Among 8 crystals of four elements, we searched for one with a minimum direct gap of 3.3 eV, within 0.1 eV, calculating the minimum direct gap with r2SCAN in VASP 6.6.1 for one candidate at a time. The crystal structures had been relaxed with PBEsol before these calculations. The following table contains the mean atomic mass of all candidates, which was known in advance.

```
candidate   structure  mean atomic mass (u)
Rb2SeI3Cl3        R3m                  81.9
Ba2LaNbO6       Fm-3m                  60.2
YScSi2O7           C2                  27.5
TaAlGe2O6       Fm-3m                  44.9
La2YCu3O6        C2/m                  54.4
ZrTiPb2O6        Amm2                  64.9
Ca2TiSnO6        Pmm2                  34.3
GaInAsP            Pm                  72.6
```

Candidates were chosen according to earlier findings for crystals of four elements, in which a higher mean atomic mass mostly accompanied a smaller minimum direct gap.

The search started with YScSi2O7 and obtained 5.6 eV. This result was too high, so a crystal with a higher mean atomic mass was taken next: Ba2LaNbO6, with 60.2 u, gave 3.6 eV. The last two results, joined by a straight line, pointed to a mean atomic mass of about 65.1 u. Among those left, ZrTiPb2O6 was closest at 64.9 u, and it gave 2.6 eV. The interval from 60.2 u to 64.9 u in mean atomic mass was indicated by the results and the search rule as the location of the wanted crystal. No untried candidate lay within it, so the search was closed. The closest computed value was that of Ba2LaNbO6, 3.6 eV.